Selection of a crystal from films with (010) faces by its electron affinity

Which of 10 films with (010) faces has an electron affinity of 3.874 eV, within 0.060 eV? The electron affinity is calculated for one candidate at a time, with PBEsol in VASP 6.6.1.

Values of the band gap from earlier calculations are given below for all candidates.

| candidate | crystal structure | film | band gap (eV) |
|---|---|---|---|
| BaSrZn2S2O2(010) | Amm2 | 9.6 Å | 2.0 |
| HfO2(010) | P2_12_12 | 10.3 Å | 2.5 |
| Mg2ZnO3(010) | Immm | 8.5 Å | 2.5 |
| SiO2(010) | Cc | 8.7 Å | 1.7 |
| AlInAsP(010) | Cc | 4.1 Å | 1.8 |
| Mg4TeSe3(010) | Cm | 10.7 Å | 2.4 |
| Cd2BiAs(010) | – | 8 Å, Bi at the surface | 0.3 |
| Ge3Sn2Te3Se2(010) | Cm | 8.3 Å | 0.5 |
| Si2Sn(010) | Imm2 | 12.3 Å, H-capped | 0.5 |
| MgCd2Te3(010) | Imm2 | 13.7 Å | 1.6 |

Among films with (010) faces, a larger band gap has mostly been found together with a smaller electron affinity in earlier results, and the selection was guided accordingly. Mg4TeSe3(010) is calculated first. An electron affinity of 3.518 eV is obtained. A crystal with a smaller band gap is required, as the last value is too low. BaSrZn2S2O2(010), whose band gap is 2.0 eV, yields 2.724 eV. Against expectation, BaSrZn2S2O2(010) gives a value further from the target. The band gap thus does not account for everything, and further candidates are calculated. With the result too low, Si2Sn(010) is taken next, as its band gap of 0.5 eV is smaller. It gives 3.909 eV. The target of 3.874 eV is matched within the tolerance by this crystal, and the search was closed after three runs.